# Searching crystals of two elements for a given density

We search 11 crystals of two elements for a density of 7.28 g/cm³, within 0.20 g/cm³. The calculations use AM05 in SIESTA 5.4.2. One candidate is done at a time.

The mean atomic mass is known for all of them. It is listed below.

| candidate | mean atomic mass (u) |
|---|---|
| VZn3 (Cu3Au type) | 61.77 |
| YCu (CsCl type) | 76.23 |
| YP (rock salt) | 59.94 |
| Ga4Pb (P4/nbm) | 97.22 |
| ScAl (CsCl type) | 35.97 |
| KAu (CsCl type) | 118.03 |
| NaGa4 (I4/mmm) | 60.38 |
| CdTe (rock salt) | 120.00 |
| NaS (P-62m) | 27.52 |
| ScPt (CsCl type) | 120.02 |
| VN (rock salt) | 32.47 |

Earlier results for crystals of two elements show a trend. Those with a higher mean atomic mass mostly have a higher density. This guides the choice.

1. Start with YP. Result: 4.52 g/cm³.
2. Too low. Next comes a crystal with a higher mean atomic mass, Ga4Pb (97.22 u). Result: 7.41 g/cm³.

The result is within the tolerance. The search ends with this crystal.